Finding the strain along [001] under uniaxial stress at which PtIrWMo (Pmm2) reached the transverse strain we wanted

The question was at which strain along [001] under uniaxial stress the transverse strain of PtIrWMo (Pmm2) would reach 0.202 %, within 0.050 %, and we answered it with r2SCAN calculations in GPAW. Only the settings -2, -1, +1 and +2 % are admissible for the calculations.

We started at +1 % and got −0.228 %. At this point the value was too low. We knew that a crystal that is stretched in one direction usually shrinks across it, so we moved to −1 %, which gave 0.234 %.

With 0.234 % at −1 %, the target was met. That took two runs in total. By interpolation between the runs, the setting for exactly 0.202 % was about −0.86 %.